Which biaxial strain in the (100) plane gives Ti3NbO8 (P2/m) a density of 4.64 g/cm³, within 0.01 g/cm³? Runs with PBE in the unnamed plane-wave code settle this. The available settings are -3, -1.5, 0, +1.5 and +3 %. Runs cannot be performed anywhere else.

We start at 0 % and obtain 4.59 g/cm³. At present the value is too low. It is known that stretching a crystal usually lowers its density, so the search moves to −3 %. This gives 4.71 g/cm³.

A straight line through the last two runs reaches the target at about −1.2 %. The nearest available setting is −1.5 %, which gives 4.64 g/cm³. The result agrees with the target of 4.64 g/cm³ within the tolerance, so no further runs are needed.